Question: for which biaxial strain in the (10-10) plane is the mean nearest-neighbour distance of BN (wurtzite) equal to 1.5214 Å, within 0.0020 Å? I settle it with calculations at the PBEsol level in GPAW. I can only carry out calculations at -3.6, -2.4, -1.2 and 0 % and at no other setting.

A first run at 0 % yields 1.5586 Å. So far the value is too high. From physics, stretching a crystal usually moves its atoms apart. I therefore continue with -2.4 %, and the result is 1.5343 Å.

The straight line through the last two runs crosses the target at about -3.7 %. I therefore calculate at -3.6 %, the nearest setting, which yields 1.5200 Å. That is close enough to the target of 1.5214 Å, and I stop.

I collect all of these runs in the following table, in the order in which I made them.

| strain (%) | mean nearest-neighbour distance (Å) |
|---|---|
| 0 | 1.5586 |
| -2.4 | 1.5343 |
| -3.6 | 1.5200 |